## Matching a wanted minimum direct gap within crystals of space group P31m

Search over 8 crystals of space group P31m for a minimum direct gap of 1.1 eV, within 0.1 eV. One PBEsol calculation per candidate, run in VASP. Candidates with their known mean atomic mass:

| candidate | mean atomic mass (u) |
|---|---|
| Cd3SeS2 | 80.05 |
| Al3GaB2N6 | 21.36 |
| K3As5O9 | 37.41 |
| Al5GaSb6 | 77.93 |
| Ga6PN5 | 43.28 |
| Al2In3BN6 | 41.11 |
| Al5GaP6 | 32.54 |
| Al5InP6 | 36.30 |

For crystals of space group P31m, earlier results link mean atomic mass and minimum direct gap: where the mean atomic mass is higher, the minimum direct gap is mostly smaller. This sets the order of the search. The search starts at Al5GaP6, which gives a minimum direct gap of 2.1 eV. Above target. Next is Ga6PN5, with a higher mean atomic mass of 43.28 u: 1.3 eV. The result is too high. Moving to a higher mean atomic mass, Al5GaSb6 at 77.93 u gives 0.7 eV. Outcome of the search: no match. By the guiding rule and the data, the wanted mean atomic mass lies between 43.28 u and 77.93 u, and no untried candidate has a value between these two. Runs made: three runs. Closest value: 1.3 eV, for Ga6PN5.